**Finding the share of C replaced by P that gives TiTa3C3 (R3m) a target lattice parameter c**

At which share of C replaced by P does the lattice parameter c of TiTa3C3 (R3m) reach 30.171 Å, within 0.050 Å? Calculations with LDA in the unnamed plane-wave code answer this. The available settings are 0, 4.76, 8.33 and 16.67 %. Runs at other settings are not possible.

The first run, at 4.76 %, gives 30.009 Å. To find the direction from a result that is too low, a second run is made at 16.67 %, giving 30.835 Å.

The linear estimate from the last two runs is about 7.1 %. The next run uses the nearest available setting, 8.33 %, and gives 30.138 Å. This is within the tolerance, so the search ends.